The aim of this search is an effective electron mass of 0.084 mₑ within 0.004 mₑ among 10 crystals that contain cadmium. The effective electron mass of each candidate was calculated individually with PBE in GPAW 26.7.0.

For reference, the candidates and their band gap, known from earlier calculations, are:

| candidate | structure | band gap (eV) |
|---|---|---|
| ZnCdSeS | Cm | 1.0 |
| Zn3CdTe3S | Pm | 0.7 |
| Mg4Cd2Te3Se2S | Cm | 1.2 |
| MgZn4CdSe2S4 | C222 | 1.6 |
| Mg9ZnCd2O12 | C2/m | 2.5 |
| MgCd2Se2S | Imm2 | 1.2 |
| MgZn5Cd2S8 | P3m1 | 1.6 |
| ZnCdPb6Se8 | P2/m | 0.4 |
| Zn2Cd3HgTe6 | P3m1 | 0.3 |
| Cd6TeSe2S3 | P31m | 0.5 |

In earlier results for crystals that contain cadmium, the ones whose band gap is larger mostly have an effective electron mass that is larger. This trend, which I apply only within crystals that contain cadmium, guided the choice.

The effective electron mass of Mg9ZnCd2O12, the first candidate, is 0.330 mₑ. To bring the result down, I turned to Zn2Cd3HgTe6, which has a smaller band gap of 0.3 eV. Its result is 0.040 mₑ. To raise the result, I turned to Zn3CdTe3S, which has a larger band gap of 0.7 eV. Its result is 0.092 mₑ. A straight line through the last two results puts the target at a band gap of about 0.6 eV. Of the remaining candidates, Cd6TeSe2S3 comes nearest (0.5 eV), and it gives 0.081 mₑ. This crystal is therefore the one I was looking for.